### Matching a wanted minimum direct gap across crystals that contain aluminium

Among 12 crystals that contain aluminium, one with a minimum direct gap of 1.30 eV within 0.10 eV is sought. optB88-vdW calculations in CP2K 2026.2, one candidate at a time. Prior structure relaxation: PBEsol.

Each candidate with its mean atomic mass, known beforehand:

| candidate | structure | mean atomic mass (u) |
|---|---|---|
| Al2Ga3BN6 | Cm | 30 |
| Al2In3BN6 | Cm | 41 |
| AlTlAsP | P3m1 | 84 |
| Al2GaAs3 | Imm2 | 58 |
| GaAlN2 | Cm | 31 |
| Y3Al2GaN6 | P3m1 | 40 |
| Al5Sb3As2 | I-4m2 | 65 |
| ScAlN2 | R-3m | 25 |
| Sc5AlN6 | P2/m | 28 |
| Al2GaP3 | P3m1 | 36 |
| SrAlGeH | P3m1 | 47 |
| Al2GaBN4 | P3m1 | 24 |

The search is guided by earlier results for crystals that contain aluminium: where the mean atomic mass is higher, the minimum direct gap is mostly smaller.

1. Al2GaBN4 first. Its minimum direct gap comes out as 3.51 eV.
2. The value is above the target, so the next candidate has a higher mean atomic mass. This is Al2GaAs3 (58 u), which gives 1.36 eV.

This crystal is the one looked for, and the search ends here.